Which biaxial strain in the (001) plane gives WMo3N2 (Cm) a mean nearest-neighbour distance of 2.0448 Å within 0.0020 Å? Runs with PET-OMAD-S in UPET answer this. Calculations can be run at -4.5, -3, -1.5 and 0 % and at no other settings.

Run 1 at 0 %: 2.0871 Å. It is known that stretching a crystal usually moves its atoms apart. With the value too high, this favours -1.5 %, which gives 2.0738 Å. A straight line through the last two runs reaches the target at about -4.8 %. The nearest available setting, -4.5 %, gives 2.0457 Å. That matches 2.0448 Å within tolerance, and the search stops here, after three runs.

All runs, in the order made:

```
strain (%)  mean nearest-neighbour distance (Å)
0                                        2.0871
-1.5                                     2.0738
-4.5                                     2.0457
```